The question is which of 11 crystals of space group R3m reaches an elastic constant C13 of 13.39 GPa to within 2.00 GPa. Candidates are calculated one after another with PET-OMat-S in UPET 0.3.1. For each candidate, the volume per atom is already available from previous calculations, as follows.

| candidate | volume per atom (Å³) |
|---|---|
| CsYBr2Cl2 | 35.244 |
| Al2Ga3As2P3 | 21.953 |
| Cu5SeS4 | 18.198 |
| AlGa3InP5 | 21.931 |
| LiAlTe2 | 30.596 |
| ZnGeAsP | 22.290 |
| GaAlN2 | 11.195 |
| CdPb4Te4S | 32.288 |
| SrTiNi2Sb2 | 21.588 |
| Cd5Hg2S7 | 26.378 |
| Cd5Te4Se | 35.023 |

The choice is guided by earlier results for crystals of space group R3m: in most of them, a larger volume per atom is accompanied by a lower elastic constant C13.

SrTiNi2Sb2 is calculated first, giving an elastic constant C13 of 41.97 GPa.

Too high. Moving to a larger volume per atom, the search takes Cd5Te4Se, whose volume per atom is 35.023 Å³, and obtains 23.21 GPa.

This is too high, so a crystal with a larger volume per atom is taken next: CsYBr2Cl2, with 35.244 Å³. It gives 14.32 GPa.

The crystal sought has thus been found, and the search is complete.